### A target band gap among crystals of two elements

The task is to find, among 9 crystals of two elements, a crystal with a band gap of 4.3 eV, to within 0.2 eV, calculating one candidate at a time with PBE+D3(BJ) in GPAW. The starting point is a set of structures relaxed with PBEsol, a different method from the one behind these results.

The table below gives the mean atomic mass, which we already have for each candidate.

| candidate | mean atomic mass (u) |
|---|---|
| CuO (P4_2/mmc) | 39.77 |
| Cd3As2 (P4_2/nmc) | 97.41 |
| Li2S (antifluorite) | 15.31 |
| GeO2 (P3_121) | 34.88 |
| InSb (I-4m2) | 118.29 |
| BeTe (zinc blende) | 68.31 |
| SrZn2 (Cmmm) | 72.79 |
| BeO (wurtzite) | 12.51 |
| Ga2O3 (R-3c) | 37.49 |

Among earlier results for crystals of two elements, those with a higher mean atomic mass mostly have a smaller band gap, so that is what guides the choice here.

Our first pick is SrZn2. It comes out at 0.0 eV. Since that is too low, BeO, with a lower mean atomic mass of 12.51 u, is next. Result: 7.6 eV. Following a straight line through the last two results lands at a mean atomic mass near 38.68 u. CuO, at 39.77 u, is the nearest remaining match, and it gives 0.0 eV. Drawing a straight line through the last two points, the target should sit near a mean atomic mass of 24.35 u. The closest remaining candidate is Li2S, at 15.31 u, which gives 4.4 eV. With that result, close to 4.3 eV, this crystal is the one the search was looking for.